Goal: a formation energy of -0.647 eV/atom, within 0.100 eV/atom, among 17 crystals of space group P1. Candidates are calculated singly with PBEsol in VASP. Previous calculations supply the volume per atom for all candidates. They are collected in the following table.

| candidate | volume per atom (Å³) |
|---|---|
| Mg3ZnSi4N8 | 10.56 |
| Zn5CdW2N8 | 12.57 |
| Pd4TeSeS6 | 19.76 |
| YSc2GaN4 | 11.83 |
| SiSn | 23.73 |
| ZnCu2SnTeSe2S | 23.04 |
| Ba3SrSn4O8 | 18.88 |
| Li2HgSiTeSe3 | 25.43 |
| SiSeS | 23.61 |
| AlGa6InAs4P4 | 22.02 |
| TaNb2W3 | 16.49 |
| CdCu2SnSe2S2 | 22.35 |
| K2Li8NbVO10 | 10.59 |
| ZrSi3Ge2O12 | 14.16 |
| Sn7PbTe4Se2S2 | 28.14 |
| Li4Al3GaO8 | 10.28 |
| Sc3Al2InN6 | 10.54 |

Among crystals of space group P1, a larger volume per atom mostly goes with a higher formation energy, as earlier results show. The search uses this to pick candidates.

1. The first candidate is Mg3ZnSi4N8, with a formation energy of -1.225 eV/atom.
2. Below the target: the next choice is ZrSi3Ge2O12, with a larger volume per atom of 14.16 Å³, giving -2.536 eV/atom.
3. The result for ZrSi3Ge2O12 moved away from the target, against the rule of thumb. So the volume per atom is not all that counts, and the search goes on. Since the value is below the target, the search moves to a larger volume per atom. Li2HgSiTeSe3, at 25.43 Å³, yields -0.625 eV/atom.

The match is within the tolerance, so the search over crystals is complete.